For 11 crystals that contain oxygen, the minimum direct gap is computed one by one with PBEsol0 using the unnamed code, until a value of 2.377 eV within 0.090 eV is found. Structural relaxation was carried out in advance with PBE. The candidates are listed below together with their known mean atomic mass.

| candidate | mean atomic mass (u) |
|---|---|
| SrTi2PbO6 (Pmm2) | 48.7 |
| Y2TaPO8 (Cm) | 43.1 |
| ZrHfGe2O8 (Cm) | 45.2 |
| YAl2BiO6 (I-42m) | 44.8 |
| AgReO4 (I4_1/a) | 59.7 |
| Sr2MgWO6 (I4/m) | 47.9 |
| NaAu7O4 (C2/m) | 122.1 |
| LaSc2BiO6 (P-3m1) | 53.4 |
| LuYAl2O6 (I-42m) | 41.4 |
| NbVZnCdO7 (P1) | 39.4 |
| YAlO3 (Imma) | 32.8 |

The choice is guided by earlier results for crystals that contain oxygen, in which the minimum direct gap is mostly smaller where the mean atomic mass is higher.

A first calculation is made for LaSc2BiO6, giving 3.969 eV. Too high a value calls for a higher mean atomic mass, and AgReO4, with 59.7 u, is calculated next, yielding 4.697 eV. The result for AgReO4 moved away from the target, contrary to the rule of thumb, so the mean atomic mass is evidently not the only factor. The search is continued. As the value lies above the target, NaAu7O4 is selected, having a higher mean atomic mass of 122.1 u. It gives 2.346 eV. The search is ended here, since this crystal is the one sought. It was found after three runs.